Among 12 crystals that contain hafnium, the search is for one with a mean nearest-neighbour distance of 2.37 Å within 0.02 Å, using PBE calculations in SIESTA, one candidate at a time.

Already known for all candidates, the mean atomic mass is listed below.

| candidate | structure | mean atomic mass (u) |
|---|---|---|
| HfWO5 | I4mm | 63.19 |
| HfGaP2F | P-6m2 | 65.83 |
| HfCrCN | Cm | 64.13 |
| HfNbGe2O6 | P4/mmm | 51.27 |
| Zr2HfCN2 | P3m1 | 66.83 |
| HfMoO4 | Pc | 56.41 |
| HfMoS4 | P-4m2 | 67.11 |
| HfTi | CsCl type | 113.18 |
| HfAlWC | P-6m2 | 100.33 |
| HfTaSi4 | F222 | 78.63 |
| HfZn4SnO8 | F-43m | 49.05 |
| Zr3HfSi4 | Pm | 70.56 |

Earlier results for crystals that contain hafnium show that those with a higher mean atomic mass mostly have a larger mean nearest-neighbour distance, and this guides the choice.

The search opens with HfCrCN, which gives 2.16 Å. The value lies below the target, so the search turns to a higher mean atomic mass and takes Zr3HfSi4, at 70.56 u. This gives 2.61 Å. A straight line through the last two results puts the target at a mean atomic mass of about 67.13 u. Of those left, HfMoS4 comes nearest (67.11 u), and it gives 2.54 Å. Since the result is above the target, the next candidate has a lower mean atomic mass. The choice is HfGaP2F (65.83 u), which gives 2.37 Å. That value lies close enough to 2.37 Å, and this crystal ends the search after four runs.